Among 17 crystals of four elements, which one has a formation energy of -2.5658 eV/atom (within 0.1000 eV/atom)? We compute candidates singly with PBE in VASP 6.6.1.

From earlier calculations we already know the mean nearest-neighbour distance of every candidate. The table collects these values.

| candidate | structure | mean nearest-neighbour distance (Å) |
|---|---|---|
| ZnPb4Se4S4 | R3m | 2.626 |
| NaSc2AuO4 | C2/m | 2.077 |
| Cs2TlAuI6 | P4/mmm | 3.193 |
| Ca2HfSnO6 | P4mm | 2.115 |
| ZrPbSeO2 | P4/mmm | 2.398 |
| Zn5CdTeS5 | P3m1 | 2.408 |
| CaGaSnH | P3m1 | 2.168 |
| CsYV2O6 | P4/mmm | 2.088 |
| NiPtIr2Ge4 | Pm | 2.455 |
| AlCoAgRu | F-43m | 2.637 |
| YZnCuP2 | P3m1 | 2.483 |
| BaCa2AsP | P4mm | 2.877 |
| LiZr2AlO6 | Pmm2 | 1.986 |
| ScPb2BiO6 | P4/mmm | 2.227 |
| Mn2NiAuAs2 | R3m | 2.478 |
| VCo3NiMo | C2 | 2.517 |
| MnFeCoNi | Pmmn | 2.439 |

We let earlier results guide the choice: for crystals of four elements, the formation energy is mostly higher where the mean nearest-neighbour distance is larger.

First we compute CsYV2O6 and find a formation energy of -2.4235 eV/atom. We need a smaller mean nearest-neighbour distance and take NaSc2AuO4, with 2.077 Å. It returns -2.5014 eV/atom. The result satisfies the target -2.5658 eV/atom, so the search ends here. It takes two runs.